A target transverse speed of sound among crystals that contain palladium

Among 14 crystals that contain palladium, we look for a transverse speed of sound of 2.91 km/s with a tolerance of 0.06 km/s. The transverse speed of sound of each candidate is calculated with PET-OMat-S in UPET, one at a time.

Before choosing, we collect what is already known. Earlier calculations provide the volume per atom for each candidate:

<table>
<tr><th>candidate</th><th>structure</th><th>volume per atom (Å³)</th></tr>
<tr><td>FeNiPd2</td><td>P2/m</td><td>12.99</td></tr>
<tr><td>NiPd2WSi2</td><td>P3m1</td><td>13.71</td></tr>
<tr><td>Fe3NiPdPt</td><td>Pmm2</td><td>13.04</td></tr>
<tr><td>MnCoPd3Pt3</td><td>P-4m2</td><td>14.81</td></tr>
<tr><td>ZrPdGe</td><td>half-Heusler</td><td>19.59</td></tr>
<tr><td>PdPt2IrSi4</td><td>Pm</td><td>15.01</td></tr>
<tr><td>Ti3NiPd4Si8</td><td>Pm</td><td>14.64</td></tr>
<tr><td>Fe2NiPd5</td><td>I4/mmm</td><td>14.11</td></tr>
<tr><td>MnFe2Ni8Pd</td><td>P4mm</td><td>11.51</td></tr>
<tr><td>BePd</td><td>CsCl type</td><td>11.29</td></tr>
<tr><td>Mn2Fe3Pd7</td><td>Fmmm</td><td>14.55</td></tr>
<tr><td>HgPd</td><td>P4/mmm</td><td>18.10</td></tr>
<tr><td>FePd3</td><td>P4/mmm</td><td>14.58</td></tr>
<tr><td>BaPd2Sb2</td><td>P4/mmm</td><td>25.95</td></tr>
</table>

Among crystals that contain palladium, a larger volume per atom mostly goes with a lower transverse speed of sound, as earlier results show. We use this to choose among the candidates. The first candidate is BaPd2Sb2. Its transverse speed of sound comes out as 1.81 km/s. The result is below the target. The next choice is a crystal with a smaller volume per atom: HgPd, at 18.10 Å³. It gives 1.50 km/s. Here the rule of thumb fails. The result for HgPd moved away from the target, so the volume per atom is not the whole story. We keep searching. To raise the result, we choose a smaller volume per atom. The candidate MnFe2Ni8Pd (11.51 Å³) gives 3.16 km/s. Linear estimate: a volume per atom of about 12.50 Å³. Nearest candidate left: FeNiPd2, with 12.99 Å³. Result: 2.94 km/s. No further crystals need to be checked, because this result is within the tolerance. This crystal is the one that was looked for.